## Searching among crystals that contain magnesium for a target effective electron mass

To find a crystal with an effective electron mass of 0.31 mₑ, within 0.02 mₑ, among 14 crystals that contain magnesium, the candidates are calculated successively with LDA in SIESTA. Previous calculations supply the following values of the band gap for the candidates.

| candidate | structure | band gap (eV) |
|---|---|---|
| Mg7PbTe2Se6 | Amm2 | 1.85 |
| MgZn3O4 | Cc | 1.53 |
| MgZn2C3N6 | C2/m | 2.23 |
| Mg2GeO4 | spinel | 3.17 |
| MgZnCdTeSe2 | Cmc2_1 | 1.26 |
| MgZnSe2 | R-3m | 0.39 |
| Mg3AsP | Pmm2 | 1.18 |
| Mg3Zn2Hg3Se8 | Cmm2 | 0.68 |
| MgZn3Cd4O8 | Pm | 0.33 |
| Mg3ZnO4 | Cm | 2.26 |
| CaMgAsI | Pmm2 | 1.07 |
| Mg5CdTe6 | C2 | 0.33 |
| Mg2Zn3CdTe2Se4 | Cm | 0.89 |
| Mg2CdO3 | C2/m | 2.09 |

In earlier results for crystals that contain magnesium, the band gap and the effective electron mass mostly rise together, those with a larger band gap having a larger effective electron mass. This serves as a guide to the choice.

The search begins with Mg2CdO3, whose effective electron mass is calculated to be 0.27 mₑ. Since the value falls short of the target, the next candidate should have a larger band gap. The choice falls on Mg3ZnO4 (2.26 eV), which gives 0.31 mₑ. This crystal is therefore the one sought, and the search ends.